At which shear strain between [001] and [110] the mean nearest-neighbour distance of TaMo (CsCl type) reaches 2.7979 Å, within 0.0040 Å, is determined below by a series of PET-OMat-S calculations in UPET 0.3.1. The available runs are restricted to the settings 0, +1.8, +3.6 and +5.4 %.

A first calculation at +1.8 % gives 2.7733 Å.

As the value is too low and its dependence on the setting is not yet known, the next run is placed at 0 %. It gives 2.7971 Å.

This meets the target within the tolerance, and the search is concluded.